Finding the biaxial strain in the (0001) plane at which TiTaN2 (P3m1) reaches a given volume per atom

For TiTaN2 (P3m1), a volume per atom of 12.682 Å³ is wanted, with a tolerance of 0.020 Å³. The biaxial strain in the (0001) plane is changed from run to run, and the volume per atom is calculated each time with r2SCAN in VASP 6.6.1. The choice of settings is limited, since a run can be set up only at 0, +0.8, +1.6 and +2.4 %.

The search is started at 0 %, where 12.559 Å³ is obtained. A value that is too low has been obtained. As stretching a crystal usually gives it more volume, the next run is made at +1.6 %. This run yields 12.770 Å³.

The next setting is found with a straight line through the last two runs, which meets the target at about +0.93 %. At +0.8 %, the nearest setting available, a value of 12.668 Å³ is obtained. The result is close enough to the target, 12.682 Å³, and no further runs are needed. In total, three runs were made.